### Selection of a crystal from crystals of space group P-4m2 by its effective electron mass

The aim is to find which of 11 crystals of space group P-4m2 has an effective electron mass of 0.32 mₑ within 0.02 mₑ. Calculations with r2SCAN in VASP treat the candidates one after the other. The geometries stem from an earlier relaxation at the PBEsol level. The following table collects the minimum direct gap of each candidate as obtained in earlier calculations.

| candidate | minimum direct gap (eV) |
|---|---|
| LaTaO4 | 2.92 |
| ZrGeO4 | 1.60 |
| GaBP2 | 0.94 |
| HfGeO4 | 1.70 |
| MgCdTe2 | 2.07 |
| Cs2Ge2I3Cl3 | 0.51 |
| Cs2Sn2I3Cl3 | 0.43 |
| YAlN2 | 2.75 |
| YGaN2 | 2.21 |
| YInN2 | 1.86 |
| NbInO4 | 2.70 |

Earlier results for crystals of space group P-4m2 show that those with a larger minimum direct gap mostly have a larger effective electron mass, and this guides the choice of candidates. LaTaO4 comes first, with a calculated effective electron mass of 0.84 mₑ. This is too high, so we turn to a crystal with a smaller minimum direct gap: GaBP2, with a minimum direct gap of 0.94 eV, gives 0.25 mₑ. This is too low, so we turn to a crystal with a larger minimum direct gap: ZrGeO4, with a minimum direct gap of 1.60 eV, gives 0.29 mₑ. From a straight line through the two most recent results, the target corresponds to a minimum direct gap of about 2.10 eV. The closest remaining crystal is MgCdTe2 (2.07 eV), with a result of 0.16 mₑ. The result for MgCdTe2 moves away from the target, against the rule of thumb, so the minimum direct gap is not all that counts. We continue the search. Since the result is too low, the next candidate has a larger minimum direct gap. YAlN2 (2.75 eV) gives 0.32 mₑ. With this result inside the tolerance, the search identifies this crystal and concludes after five runs.